## Solving for share of S replaced by Se: the band gap of GeSnS2 (P2_1/c)

Which share of S replaced by Se yields a band gap of 1.019 eV (within 0.010 eV) for GeSnS2 (P2_1/c)? We answer with rev-vdW-DF2 calculations in VASP. Only 0, 12.5, 50, 87.5 and 100 % are available as settings for the runs.

A first run at 50 % returns 0.841 eV. The result lies below the target. To find the direction, we run at 100 %, which yields 0.627 eV. The last two runs, joined by a straight line, reach the target near 8 %. The run at 12.5 %, the nearest setting, returns 0.989 eV. A straight line through the last two runs reaches the target at about 5 %. The nearest available setting, 0 %, gives 1.016 eV. With this run the target 1.019 eV is met within the tolerance. The search is complete after four runs.